Biaxial strain in the (010) plane needed for a target band gap in GaAlN2 (Pm)

Goal: find the biaxial strain in the (010) plane at which GaAlN2 (Pm) has a band gap of 3.16 eV, within 0.02 eV. We use revPBE+D3(BJ) calculations in CP2K. The structures used here come from an earlier relaxation with PBEsol. The data set covers -2.4, -1.2, 0, +1.2 and +2.4 % and no other settings.

At 0 %, the first run gives 3.06 eV. The result is below the target. A second run at -2.4 % shows the direction. It gives 3.20 eV. A linear estimate places the target at about -1.7 %. So the next run is at -1.2 %, which gives 3.15 eV. This matches the target of 3.16 eV within the tolerance. The search stops after three runs.